## Finding the biaxial strain in the (001) plane that gives Ga2O3 (C2/m) a target in-plane stress

The question here is which biaxial strain in the (001) plane brings the in-plane stress of Ga2O3 (C2/m) to -3.4 GPa within 0.6 GPa, and we address it with SevenNet-l3i5 in SevenNet 0.13.0. Because the runs could be performed only at -2, -1, +1 and +2 %, the search for the wanted value is restricted to these settings.

The search opens with a run at +2 %, which gives 6.2 GPa. The value so far was too high. Because more stretching needs more tensile stress, the next run used +1 %, which gave 3.1 GPa. The straight line through the two latest points crosses the target at about -1.1 %, and the nearest available setting, -1 %, yields -3.2 GPa. The result falls within the tolerance, which ends the search after three runs.